Which pressure brings YSc2Al2N5 (R3m) to the desired lattice parameter c

The question was at which pressure the lattice parameter c of YSc2Al2N5 (R3m) comes to 38.037 Å, within 0.020 Å. I answered it by calculations with PBE in VASP. Please keep in mind that the runs are restricted to 0, 1.5, 3 and 6 GPa.

A first run at 3 GPa gave a value of 38.004 Å. It is known that pressure usually shortens the lattice parameters. As the value was too low, the next run used 0 GPa, and the result was 38.181 Å. As the runs at 0 GPa and 3 GPa lie on either side of the target, the next run was at 1.5 GPa, between them, giving 38.091 Å. The search ends without a suitable setting. Between the neighbouring settings 1.5 GPa and 3 GPa, the results enclose 38.037 Å, yet both fall outside the tolerance. The nearest is 3 GPa, at 38.004 Å, and linear interpolation places the target at roughly 2.4 GPa.